Searching crystals that contain titanium for a target shear modulus

Which of 12 crystals that contain titanium has a shear modulus of 40 GPa, within 1 GPa? The shear modulus is calculated with PBE+D3(BJ) in the unnamed plane-wave code, one candidate at a time. From earlier calculations, the candidates have the following volumes per atom:

```
candidate            volume per atom (Å³)
TiSnSe2S2 (Pm)                       22.3
ZrTiTe2N (R3m)                       19.3
ZrTi2SnTe8 (P2/m)                    28.1
Ti2CS2 (I4/mmm)                      16.6
TiPtS4 (P-3m1)                       18.2
TiSnSeS3 (P3m1)                      20.7
ZrHf2TiS8 (P2/m)                     20.9
Zr3Hf4TiS16 (P-3m1)                  21.3
TiPtSe2S2 (Pm)                       19.4
TiNbS4 (P-6m2)                       18.5
TiSnTe4 (P2/m)                       28.7
LiTi3S6 (P-3m1)                      16.8
```

For crystals that contain titanium, earlier results link volume per atom and shear modulus: where the volume per atom is larger, the shear modulus is mostly lower. This trend guides the choice.

1. We start with ZrTi2SnTe8 and obtain 19 GPa.
2. The result is too low. With a smaller volume per atom of 19.3 Å³, ZrTiTe2N is next and gives 24 GPa.
3. The value falls short of the target. A crystal with a smaller volume per atom is next, LiTi3S6 with 16.8 Å³, and it gives 40 GPa.

This crystal is the one sought, and the search ends.